## Finding a target band gap among crystals of space group P2/c

We calculate the band gap of 10 crystals of space group P2/c one after another, with PBE in GPAW, until one lands within 0.09 eV of 0.64 eV.

Earlier calculations give the formation energy of each candidate:

| candidate | formation energy (eV/atom) |
|---|---|
| NaAuTe4 | -0.26 |
| TiSiGe | -0.47 |
| LiAuTe4 | -0.27 |
| Mg3Sn3Se2S4 | -0.84 |
| CsSbSe2 | -0.72 |
| NaSbSe2 | -0.64 |
| Na3SbO4 | -1.64 |
| TiVSi4 | -0.50 |
| CoNiCu2 | 0.05 |
| YNbO4 | -3.20 |

In crystals of space group P2/c, a higher formation energy usually comes with a smaller band gap, according to earlier results. The search relies on this. For NaAuTe4, the first candidate, the calculation gives 0.41 eV. That is too low, so the next candidate has a lower formation energy: TiSiGe, at -0.47 eV/atom. It gives 0.00 eV. The rule of thumb fails for TiSiGe, whose result lies further from the target. Other factors than the formation energy matter too. Since the value is too low, we choose Mg3Sn3Se2S4, whose formation energy is lower at -0.84 eV/atom. Its result is 0.72 eV. That is within the tolerance, so this crystal is the one sought. The search stops here.